The goal is an effective electron mass of 0.176 mₑ, to within 0.010 mₑ, among 16 crystals of space group Cm. Candidates are calculated one after another with PBEsol in the unnamed code. Previous calculations provide the minimum direct gap for each candidate, shown in the table.

```
candidate   minimum direct gap (eV)
MgZnCdO3                       0.82
AlGaIn4P6                      0.96
AlGaInP3                       1.59
Ge3TeSeS                       0.33
CaInAgSe3                      0.38
Ga3SbAsP                       0.34
Al5BP6                         1.39
Mg5ZnO6                        2.88
AlInBP3                        0.60
Si5SnC6                        1.17
Al2Cd3SnO8                     0.95
Y7AlN8                         1.49
AlIn5As2P4                     0.60
AlGa2BN4                       2.81
Cd10Se9S                       0.50
MgZn4CdO6                      0.73
```

Guide for the choice: in earlier results for crystals of space group Cm, the effective electron mass was mostly larger where the minimum direct gap was larger. First run: Cd10Se9S, giving 0.053 mₑ. The value falls short of the target, so the next candidate has a larger minimum direct gap. Si5SnC6, at 1.17 eV, gives 0.300 mₑ. A straight line through the last two results puts the target at a minimum direct gap of about 0.83 eV. Nearest among the rest is MgZnCdO3 (0.82 eV), which gives 0.177 mₑ. This crystal is the one sought, and the search ends here.